The question here is which of 15 crystals that contain scandium has a band gap of 0.49 eV, to within 0.10 eV. I calculated the band gap of the candidates one after another with r2SCAN, using VASP.

The following table gives the previously calculated mean nearest-neighbour distance for each candidate.

```
candidate              mean nearest-neighbour distance (Å)
ScRu2 (P6_3/mmc)                                      2.67
Y2Sc3N5 (Immm)                                        2.30
Sc3Al3Ga2In3BN12 (P3)                                 1.91
ScInP2 (P4/mmm)                                       2.69
ScZr3 (Cu3Au type)                                    3.21
ScGa2InN4 (Cmmm)                                      2.20
Sc2Ga3InN6 (P-3m1)                                    2.18
SrSc2HfO6 (P4/mmm)                                    2.13
Ca2ScRuO6 (C2/m)                                      2.04
LaYSc2O6 (Cm)                                         2.11
Y3Sc2AlN6 (P3m1)                                      2.30
Y3Sc2BN6 (P2/m)                                       2.15
SrSc2TiO6 (R32)                                       1.97
LaScAlN3 (P3m1)                                       2.27
Sc5InN6 (Cmmm)                                        2.24
```

Within crystals that contain scandium, earlier calculations show that the band gap mostly moves against the mean nearest-neighbour distance, such that a larger mean nearest-neighbour distance means a smaller band gap. The search followed this trend.

1. I started the search with SrSc2TiO6, whose band gap came out as 2.52 eV.
2. Since the result is above the target, the next candidate was ScRu2, with a larger mean nearest-neighbour distance of 2.67 Å. This gave 0.00 eV.
3. With the result too low, I selected Y3Sc2AlN6, which has a smaller mean nearest-neighbour distance of 2.30 Å. It yielded 0.57 eV.

This matches the target of 0.49 eV within the tolerance, so the search ended here after three runs.